Among 13 films that contain aluminium, one with an ionisation energy of 6.293 eV, within 0.060 eV, is to be found. Candidates are calculated one by one with LDA in CP2K. A relaxation with PBE preceded these calculations and provided the crystal structures.

For each candidate, the band gap is available from earlier calculations, as listed here.

```
candidate          crystal structure                    film  band gap (eV)
AlGaInN3(11-20)                 P3m1                   4.9 Å            0.6
GaAlAs2(100)                      C2                   8.1 Å            1.1
AlBN2(11-20)                    P3m1                   8.6 Å            2.8
LaAl2BiO6(100)                 I-42m                  10.7 Å            2.3
Al4TeSeC2(11-20)                   –  7 Å, Se at the surface            0.9
CaAl2SiPb(11-20)                P3m1                   4.3 Å            0.8
Al2O3(001)                      C2/m                  16.5 Å            2.6
Al3SbAsP(11-20)                 P3m1                   4.1 Å            1.9
Al2Ga2AsP3(11-20)                R3m                   9.8 Å            0.9
Al2SbP(11-20)                    R3m                   8.3 Å            0.9
YAlO3(11-20)                    R-3c                   5.3 Å            3.8
Al2Ga3P5(100)                  I-4m2                   7.8 Å            1.2
Al3Ga2As5(11-20)                 R3m                   4.1 Å            1.8
```

We can be guided by a trend seen before in films that contain aluminium: those with a larger band gap mostly have a higher ionisation energy.

A calculation for CaAl2SiPb(11-20) comes first and yields 4.481 eV. Too low. We therefore choose YAlO3(11-20), whose band gap is larger (3.8 eV), and find 6.596 eV. We are above the target, so we move to AlBN2(11-20), with a smaller band gap of 2.8 eV. Its result is 5.374 eV. The last step is to compare the remaining candidates with the range the search now calls for. By the search rule and the results so far, a band gap between 2.8 eV and 3.8 eV is needed to reach 6.293 eV. None of the untried candidates has one. With three runs made in total, the search ends, and the closest result belongs to YAlO3(11-20), with 6.596 eV.